Find one of 12 films with (001) faces whose minimum direct gap is 1.1 eV, within 0.1 eV. You compute the candidates one after another using r2SCAN+D3(BJ) in the unnamed code.

The table below lists the mean nearest-neighbour distance of each candidate, taken from earlier calculations.

<table>
<tr><th>candidate</th><th>crystal structure</th><th>film</th><th>mean nearest-neighbour distance (Å)</th></tr>
<tr><td>ScN(001)</td><td>rock salt</td><td>4.5 Å</td><td>2.1302</td></tr>
<tr><td>Li9Bi2Sb(001)</td><td>Immm</td><td>21.0 Å</td><td>2.7707</td></tr>
<tr><td>SiO2(001)</td><td>rutile</td><td>9.4 Å</td><td>1.7087</td></tr>
<tr><td>CO2(001)</td><td>P4_12_12</td><td>8.5 Å</td><td>1.3236</td></tr>
<tr><td>SnO2(001)</td><td>rutile</td><td>9.7 Å</td><td>1.9973</td></tr>
<tr><td>Ag2SeO4(001)</td><td>Fddd</td><td>12.5 Å</td><td>1.8573</td></tr>
<tr><td>LaSbO4(001)</td><td>Pbcn</td><td>7.7 Å</td><td>2.0016</td></tr>
<tr><td>Ag2CO3(001)</td><td>P2_1/m</td><td>9.8 Å</td><td>1.5750</td></tr>
<tr><td>Na2Be2O3(001)</td><td>P2_1/c</td><td>7.4 Å</td><td>1.7682</td></tr>
<tr><td>Ca2PN3(001)</td><td>Cmce</td><td>16.8 Å</td><td>1.8798</td></tr>
<tr><td>Sr5TeSe4(001)</td><td>I4/m</td><td>12.6 Å</td><td>3.1038</td></tr>
<tr><td>BaTiS4(001)</td><td>C2/c</td><td>13.9 Å</td><td>2.3154</td></tr>
</table>

Among films with (001) faces, those with a larger mean nearest-neighbour distance mostly have a smaller minimum direct gap in earlier results, and this guides our choice.

For CO2(001), the first candidate, you obtain 6.5 eV. Since the value exceeds the target, Li9Bi2Sb(001) comes next, with a larger mean nearest-neighbour distance of 2.7707 Å. It gives 1.0 eV. That matches the target of 1.1 eV, and the search ends after two runs.